Among 10 crystals of space group C2, a crystal with a bulk modulus of 81.3 GPa (tolerance 2.0 GPa) is sought. Candidates are calculated one after the other with PBE using GPAW 26.7.0. Earlier calculations have given the formation energy for every candidate. These values are collected below.

```json
[
  {"candidate": "Ge2Se3S", "formation energy (eV/atom)": -0.28},
  {"candidate": "TeSe5", "formation energy (eV/atom)": 0.00},
  {"candidate": "Al6Sb2AsP3", "formation energy (eV/atom)": -0.40},
  {"candidate": "Si2TeS3", "formation energy (eV/atom)": -0.46},
  {"candidate": "Ge2SnO6", "formation energy (eV/atom)": -1.50},
  {"candidate": "Si2Te3S", "formation energy (eV/atom)": -0.17},
  {"candidate": "CsRbGa2S4", "formation energy (eV/atom)": -1.05},
  {"candidate": "In2CdTe2Se2", "formation energy (eV/atom)": -0.48},
  {"candidate": "Si2Se3S", "formation energy (eV/atom)": -0.47},
  {"candidate": "Si2CO6", "formation energy (eV/atom)": -2.05}
]
```

Earlier results for crystals of space group C2 show that a higher formation energy mostly goes with a lower bulk modulus. This is used to guide the choice of candidates. The search is begun with Si2TeS3, for which 21.5 GPa is obtained. As the value lies below the target, Ge2SnO6 is selected, having a lower formation energy of -1.50 eV/atom. It gives 29.5 GPa. Since the result is too low, a lower formation energy is required. The candidate Si2CO6 (-2.05 eV/atom) gives 81.1 GPa. The crystal looked for is thus identified, its result matching the target of 81.3 GPa.